Task: set the share of Ti replaced by Zr so that the density of TiNiGe (half-Heusler) is 6.87 g/cm³, within 0.03 g/cm³. Method: r2SCAN. Program: the unnamed code. The choice of setting is limited to 0, 25, 50, 75 and 100 %.

Run 1 is at 0 %. It gives 6.71 g/cm³. Run 1 was at an end of the available range. The value was too low. The search continues on the one remaining side. Setting 50 % gives 7.04 g/cm³. A straight line through the last two runs reaches the target at about 24 %. The nearest available setting is 25 %. It gives 6.87 g/cm³. This lies within the tolerance. The search is complete after three runs.